The aim is to find the biaxial strain in the (001) plane at which the in-plane stress of V2O5 (P2_1/m) reaches −6.444 GPa, within 0.600 GPa. Calculations with PET-OMAD-S+D3(BJ) in UPET 0.3.1 answer this. Only the settings -2.4, -1.2, +1.2 and +2.4 % were available for the runs.

The first run, at +2.4 %, gives 5.708 GPa. The value obtained so far is too high. Since more stretching needs more tensile stress, the search moves to −1.2 %. This run gives −3.263 GPa. A straight line through the last two runs reaches the target at about −2.5 %. The nearest available setting is −2.4 %. It gives −6.594 GPa. The result is within the tolerance. No further runs are needed.